Calculations with LDA in VASP were used to determine the biaxial strain in the (110) plane at which the refractive index at 193 nm of CdGeP2 (I-42d) reaches 1.29, within 0.01. The structures used here were obtained beforehand by relaxation with HSE06. No settings other than 0, +0.8, +1.6 and +2.4 % were considered in the calculations.

First, a run at +0.8 % is performed, giving 1.31. The result lies above the target. To find the direction, a second run is performed at 0 %, which yields 1.34. By a linear estimate from the last two runs, the target lies at about +1.33 %. The run is made at the nearest available setting, +1.6 %, and gives 1.26. Although 1.29 is bracketed by the results for +0.8 % and +1.6 %, which are neighbouring settings, neither result is close enough to it. No finer setting is available. The best result is 1.31, for +0.8 %, and linear interpolation puts the target at about +1.12 %.